Screening crystals that contain tin for a target volume per atom

Our task is to find, among 12 crystals that contain tin, a crystal whose volume per atom is 29.29 Å³, within 0.70 Å³. Each candidate is calculated in turn with revPBE, using SIESTA.

Before any calculation, we already know the mean atomic mass of each candidate, as listed below.

```
candidate                  mean atomic mass (u)
Zr2SnPbO6 (P4/mmm)                        60.44
BaSnO3 (cubic perovskite)                 60.81
TiSnPb2O6 (P4/mmm)                        67.70
SnSiO4 (Cmmm)                             35.13
IrSn2 (fluorite)                         143.21
SiGe4Sn3 (P-43m)                          84.34
CdSi2SnO7 (C2)                            36.30
GeSnSb4Te8 (P2/m)                        121.37
InSn (P4/mmm)                            116.76
SiSn (rock salt)                          73.40
La2HgSnO6 (R-3)                           69.31
Ca2HfSnO6 (Fm-3m)                         47.34
```

Among crystals that contain tin, a higher mean atomic mass has mostly gone together with a larger volume per atom in earlier results, and this guides our choice.

We begin with SnSiO4, for which the calculation gives 10.54 Å³. We fall short of the target, so the next candidate is GeSnSb4Te8, with a higher mean atomic mass of 121.37 u. Its result is 32.21 Å³. By a straight-line estimate, we want a mean atomic mass of about 109.75 u. The remaining candidate closest to this is InSn, at 116.76 u, and it gives 29.18 Å³. This is the crystal we were looking for, and the search ends here after three runs.